**The electron affinity of films with (001) faces that contain selenium and the choice of a candidate**

The aim is to find, among 14 films with (001) faces that contain selenium, one with an electron affinity of 1.8 eV within 0.1 eV. Candidates are calculated one at a time with r2SCAN in VASP. Values of mean nearest-neighbour distance from prior calculations are available for all candidates:

| candidate | crystal structure | film | mean nearest-neighbour distance (Å) |
|---|---|---|---|
| CaSe(001) | rock salt | 14.7 Å | 2.9429 |
| Pb3TeSe2(001) | Immm | 19.8 Å | 3.0066 |
| BaSe(001) | rock salt | 6.7 Å | 3.2104 |
| Pb4TeSe2S(001) | C2/m | 21.3 Å | 2.9147 |
| PdSe2(001) | Pa-3 | 6.2 Å | 2.4685 |
| RuSe2(001) | Pa-3 | 6.0 Å | 2.3998 |
| PbSe(001) | rock salt | 12.4 Å | 2.8586 |
| SnSe(001) | rock salt | 12.0 Å | 2.7148 |
| PtSnSe(001) | P2_13 | 6.4 Å | 2.5252 |
| LuAgSe2(001) | P2_12_12_1 | 20.1 Å | 2.6740 |
| Cd3Se2S(001) | Immm | 11.8 Å | 2.6863 |
| Pb3Se2S(001) | Immm | 12.8 Å | 2.8524 |
| RbBSe3(001) | P2_1/c | 5.9 Å | 2.2818 |
| KHgSe(001) | C2/m | 14.5 Å | 2.9410 |

The choice is guided by earlier results for films with (001) faces that contain selenium: in these, a larger mean nearest-neighbour distance mostly accompanies a smaller electron affinity.

1. For the first candidate, KHgSe(001), the electron affinity is found to be 2.4 eV.
2. The result exceeds the target, so the search turns to a larger mean nearest-neighbour distance. With Pb3TeSe2(001), whose mean nearest-neighbour distance is 3.0066 Å, the value is 4.0 eV.
3. The result for Pb3TeSe2(001) does not follow the rule of thumb and lies further from the target. Factors other than the mean nearest-neighbour distance must matter, so the search is continued. Since the result is too high, BaSe(001) is chosen next for its larger mean nearest-neighbour distance of 3.2104 Å. The result is 1.8 eV.

This crystal fulfils the requirement. No further candidates are examined.